The task is to find, among 8 crystals of space group Cm that contain arsenic, a crystal whose minimum direct gap is 0.614 eV to within 0.050 eV. The minimum direct gap is computed with PBEsol in GPAW, one crystal after another. The table below lists the volume per atom for each candidate, taken from earlier calculations.

```
candidate       volume per atom (Å³)
Al5In3Sb4As2P2                  26.9
Al2In3SbAs4                     27.1
Al2InAsP2                       22.8
Al2SbAs                         25.9
Al3Ga3Sb4As2                    26.9
Al2In3As2P3                     24.2
NaLiAs2Se4                      22.4
Al5As3P2                        21.9
```

For crystals of space group Cm that contain arsenic, earlier results suggest a simple rule: a larger volume per atom usually means a smaller minimum direct gap. We let this rule steer the search.

The first calculation, for Al2In3As2P3, gives 0.910 eV. The value exceeds the target. Next is Al2SbAs, with a larger volume per atom, namely 25.9 Å³. The calculation gives 0.612 eV. So this is the crystal we were looking for.